## Selecting among crystals of space group Cm by their densities of states near the Fermi level

This search targets a density of states near the Fermi level of 0.269 states/eV per atom (within 0.010 states/eV per atom) among 15 crystals of space group Cm. I calculate candidates one by one with rev-vdW-DF2 in CP2K.

The volume per atom of each candidate is known from earlier calculations and is listed in the table below.

```
candidate	volume per atom (Å³)
NbWTe2S2	22.365
NbPdW2Si5	14.476
ReMoSe4	20.834
NbMoTe4	27.090
NbWSe4	21.543
TaNbW2Si5	15.048
NbSnSe2S2	24.676
NbWTe4	26.902
NbVW2Si5	14.184
NbW2Si5Sn	15.211
NbMoSe4	21.538
NbMoS4	18.574
ReMoSe2S2	19.106
NbW2Si5Ge	14.398
NbWAsP3	16.110
```

Since earlier results for crystals of space group Cm mostly pair a larger volume per atom with a higher density of states near the Fermi level, I use the volume per atom to pick which candidate to try. NbWTe4 is calculated first and gives 0.570 states/eV per atom. Since the value is too high, the next candidate should have a smaller volume per atom. I take NbWAsP3 (16.110 Å³), which yields 0.435 states/eV per atom. The result exceeds the target. I therefore choose NbW2Si5Ge, whose volume per atom is smaller at 14.398 Å³, and obtain 0.263 states/eV per atom. I therefore take this crystal as the one I was looking for, since its result meets the target within the tolerance. In total I made three runs.